**Finding a bulk modulus match among crystals that contain oxygen**

Target: bulk modulus of 106 GPa, tolerance 4 GPa, among 10 crystals that contain oxygen. Bulk modulus is computed per candidate, using MACE-MPA-0 in MACE. For each candidate, formation energy is already known from earlier calculations:

| candidate | formation energy (eV/atom) |
|---|---|
| Y5In3O12 (P1) | -2.9070 |
| Y4Hf2TiSnO14 (C2/m) | -3.4145 |
| MgSiO3 (R-3) | -2.8580 |
| CaZn2CdO4 (P3m1) | -1.7513 |
| Zr3HfO8 (Immm) | -3.5387 |
| Ca4ZnO5 (I4/m) | -2.7309 |
| BaSrHfTiO6 (F-43m) | -3.3832 |
| TaNbO4 (P-42_1m) | -2.7013 |
| In4TeSeO4 (C2/m) | -1.1856 |
| CaZn3O4 (P3m1) | -1.8504 |

Guide for the selection: in earlier results for crystals that contain oxygen, formation energies and bulk moduli mostly move in opposite directions. First candidate: CaZn2CdO4. Bulk modulus: 97 GPa. The result is below target, so CaZn3O4, with a lower formation energy of -1.8504 eV/atom, is next. It gives 106 GPa. This crystal is the one the search was looking for.